Which pressure gives TaPb2BiO6 (Pmm2) a lattice parameter b of 7.9015 Å? We accept results within 0.0040 Å. The calculations use VASP with rev-vdW-DF2. The choice is limited to 0, 1.5, 3 and 6 GPa. A run at a setting in between is not possible.

The first run, at 0 GPa, gives 7.9736 Å. With the value too high, and knowing that pressure usually shortens the lattice parameters, we choose 3 GPa. This run gives 7.9155 Å. We moved the right way but not far enough. At 6 GPa we get 7.9018 Å. That is within the tolerance, so the search stops here.